## Setting the density of Mg2Pb (antifluorite) by adjusting the pressure

Question: at which pressure does the density of Mg2Pb (antifluorite) reach 5.14 g/cm³, within 0.04 g/cm³? Calculations with PBE in ABINIT 10.8.3 answer it. Runs are possible only at 0, 2, 4 and 8 GPa.

First run at 2 GPa: 5.39 g/cm³. The value so far is too high. Since pressure raises the density, the next run uses 0 GPa, which gives 5.12 g/cm³. With this result inside the tolerance, the search is complete.